**The biaxial strain in the (110) plane at which Sc2AlN3 (I4/mmm) reaches a desired maximum zone-centre phonon frequency without LO shift**

At which biaxial strain in the (110) plane does the maximum zone-centre phonon frequency without LO shift of Sc2AlN3 (I4/mmm) reach 776.8 cm⁻¹, within 5.0 cm⁻¹? Calculations with PET-OMat-S+D3(BJ) in UPET answer this. Only the settings -2.4, -1.2, 0, +1.2 and +2.4 % are available for calculation.

The search opens at 0 % with a result of 730.6 cm⁻¹.

The value falls short, but a single point gives no direction. A second run at +1.2 % yields 706.3 cm⁻¹.

Fitting a straight line to the last two runs, we expect the target at about −2.3 %. The run at −2.4 %, the nearest setting, returns 778.9 cm⁻¹.

That is within the tolerance, so the search stops here.